The density across crystals that contain nitrogen and how to locate a target value

Among 10 crystals that contain nitrogen, we look for a density of 8.8 g/cm³, within 0.2 g/cm³. The density of each candidate is calculated in turn, with SevenNet-l3i5 in SevenNet 0.13.0. For every candidate we already know the mean atomic mass, as the following table shows.

| candidate | structure | mean atomic mass (u) |
|---|---|---|
| AlBN2 | Cm | 16 |
| MgTiN2 | P6_3/mmc | 25 |
| GaAlN2 | Cm | 31 |
| ScAlGaN3 | Cmcm | 31 |
| HfSi2CN2 | P3m1 | 46 |
| Sc2AlBN4 | Pm | 23 |
| SiGeN2O | P2_1 | 29 |
| Y3AlN4 | Pm-3m | 44 |
| RuMoN2 | P3m1 | 56 |
| HfTi3N4 | P4/mmm | 47 |

We can use what is known about crystals that contain nitrogen. In earlier results, those with a higher mean atomic mass mostly had a higher density, and we choose the next candidate accordingly. We start with Sc2AlBN4. Its density is 3.8 g/cm³. To bring the result up, we pick a crystal with a higher mean atomic mass, namely HfTi3N4 at 47 u. The calculation gives 7.7 g/cm³. A straight line through the last two results puts the target at a mean atomic mass of about 54 u. Of the candidates left, RuMoN2 comes nearest, with 56 u, and it gives 8.9 g/cm³. So this crystal fits the target within the tolerance, and we stop here.